At which pressure does the mean nearest-neighbour distance of SrO (CsCl type) reach 2.553 Å, within 0.007 Å? To answer this I ran calculations with rigid-ion Morse in LAMMPS. Please keep in mind that the runs are restricted to 0, 5, 10, 15 and 20 GPa.

I began at 0 GPa, which gave 2.684 Å. With the result too high, I relied on the fact that pressure usually brings the atoms closer together. That points towards 5 GPa, which gave 2.640 Å. The last two runs, joined by a straight line, suggest about 14.9 GPa. At 15 GPa, the nearest setting available, the result was 2.577 Å. A linear estimate based on the last two runs gives about 18.8 GPa, so I took the nearest available setting, 20 GPa. It gave 2.552 Å. With this result the target is met within the tolerance, after four runs.

For completeness, the table below gives every run, in the order in which it was carried out.

```
pressure (GPa),mean nearest-neighbour distance (Å)
0,2.684
5,2.640
15,2.577
20,2.552
```